Screening crystals that contain niobium for a target formation energy

The goal was to identify which of 9 crystals that contain niobium has a formation energy of -0.600 eV/atom to within 0.030 eV/atom. For this purpose, the formation energy was calculated with r2SCAN+D3(BJ) in VASP, one candidate after another. For all candidates, the mean atomic mass is available in advance and is summarized below.

```
candidate     structure  mean atomic mass (u)
NbSeSBr2           C2/m                    73
NbPtS4            P-3m1                    69
Nb2Mo2Te3Se5         Pm                    96
NbW3Te5Se3           Pm                   127
NbPtSe2S2         P-6m2                    85
NbMoS4               Cm                    53
Nb4Te7S            P3m1                   108
ZrHfTaNbSe8        P2/m                    98
TaNb3S8             R3m                    60
```

For crystals that contain niobium, a higher mean atomic mass has mostly been found alongside a higher formation energy in earlier results, which informed the order in which candidates were examined. The first candidate, Nb2Mo2Te3Se5, gives a formation energy of -0.680 eV/atom. The value falls short of the target, and we therefore selected ZrHfTaNbSe8, whose mean atomic mass of 98 u is higher. Its calculation gives -1.217 eV/atom. Unexpectedly in light of the rule of thumb, ZrHfTaNbSe8 brings the value further from the target, implying that more than the mean atomic mass is involved. We then continued the search. As the value lies below the target, the search continued with NbW3Te5Se3, which has a higher mean atomic mass of 127 u and gives -0.357 eV/atom. This is above the target, so we turned to a crystal with a lower mean atomic mass, namely Nb4Te7S (108 u), which gives -0.581 eV/atom. This candidate is accordingly the crystal in question, which brought the search to an end.